## Screening of crystals of three elements for a target band gap

This section searches 11 crystals of three elements for a band gap of 8.14 eV, within 0.20 eV. Calculations are done individually with the unnamed code, using r2SCAN+D4.

The table below gives the mean atomic mass for each candidate.

```
candidate                   mean atomic mass (u)
MnV2O6 (C2/m)                               28.1
CsSnI3 (cubic perovskite)                  126.5
KHF2 (I4/mcm)                               19.5
ZnAl2O4 (spinel)                            26.2
NaIO3 (Pnma)                                39.6
GeSb4Te7 (P-3m1)                           121.1
K2CO3 (P6_3/mmc)                            23.0
CsHgBr3 (cubic perovskite)                 114.6
CsPbI3 (cubic perovskite)                  144.2
V2AlC (P6_3/mmc)                            35.2
CuInS2 (chalcopyrite)                       60.6
```

In earlier results for crystals of three elements, mean atomic mass and band gap mostly change in opposite directions. Candidates are chosen accordingly.

Starting with V2AlC, the result is 0.00 eV. Too low. Moving to a lower mean atomic mass, the next run is K2CO3 (mean atomic mass 23.0 u), with a result of 4.15 eV. Since the value is below the target, KHF2 is chosen next for its lower mean atomic mass of 19.5 u. It yields 8.04 eV. This meets the target of 8.14 eV, so the search ends with this crystal after three runs.